## Pressure as a control on the Fermi velocity of NbAu2 (P6/mmm)

The task: find the pressure at which NbAu2 (P6/mmm) has a Fermi velocity of 6.31 ×10⁵ m/s, within 0.02 ×10⁵ m/s. We calculate with WC in Elk 10.4.9. The calculations start from crystal structures that r2SCAN has already relaxed. Runs are available at 0, 4, 8 and 12 GPa and at no other setting, so the answer must be one of these.

Our first setting is 0 GPa. It gives 6.02 ×10⁵ m/s. Our first choice is the setting at one end of the range, and the result is too low. Only one side is left to search. We continue with 8 GPa, which gives 6.30 ×10⁵ m/s. The result matches 6.31 ×10⁵ m/s within the tolerance, which ends the search.